### A search among crystals that contain arsenic for a chosen estimated Vickers hardness

Here the question is which of 10 crystals that contain arsenic reaches an estimated Vickers hardness of 3.36 GPa, give or take 0.09 GPa. The estimated Vickers hardness is computed for one candidate at a time, with SevenNet-0 in SevenNet 0.13.0.

From earlier calculations we already know the volume per atom of every candidate, as the following table shows.

| candidate | structure | volume per atom (Å³) |
|---|---|---|
| In2AsP | P-4m2 | 27.74 |
| In3SbAs2 | Cm | 31.82 |
| In6SbAs4P | Cm | 30.07 |
| Ga4As3P | P-43m | 22.92 |
| Al4GaB3As8 | Cm | 19.72 |
| Ga3InSb2As2 | Cm | 28.27 |
| AlGa3InAs5 | Imm2 | 24.84 |
| Al6Sb2AsP3 | Pm | 23.76 |
| GaIn2BAs4 | Pm | 23.31 |
| GaIn4Sb3As2 | Cm | 32.32 |

We can use a trend from earlier results for crystals that contain arsenic: those with a larger volume per atom mostly show a lower estimated Vickers hardness. Al6Sb2AsP3 is the first candidate. Its result is 4.18 GPa. This is too high, so we move to a crystal with a larger volume per atom: In2AsP, with 27.74 Å³. It gives 3.34 GPa. The result is within the tolerance, so this is the crystal we were looking for.